## Minimum direct gap of HfSnPb2O6 (P4mm) as a function of biaxial strain in the (001) plane

Target: a minimum direct gap of 2.52 eV for HfSnPb2O6 (P4mm), within 0.01 eV. Setting: biaxial strain in the (001) plane. Method: rev-vdW-DF2 in CP2K. For the record, PBEsol was used to relax the crystal structures before these values were calculated. The available settings are limited to -1, -0.5, 0, +0.5 and +1 %.

We start at 0 %, which gives 2.58 eV. That is above the target, and a single run does not show which way to move, so a second run is made at −0.5 %. It gives 2.64 eV. A linear estimate from the last two runs points to about +0.50 %. The closest setting we can use is +0.5 %, and it gives 2.52 eV. Close enough to 2.52 eV, so no further runs are needed.